Using PBEsol in VASP, we search for the biaxial strain in the (001) plane at which the density of NbTeF2 (P4/mmm) equals 4.78 g/cm³, give or take 0.02 g/cm³. Calculations are available only at 0, +1.2, +2.4 and +3.6 %, so the answer has to be one of these settings.

At 0 %, the starting point, the result is 4.88 g/cm³. With the value too high, the relevant fact is that stretching a crystal usually lowers its density. Accordingly the next run uses +1.2 %, giving 4.78 g/cm³. The result is therefore acceptable and no further runs are needed.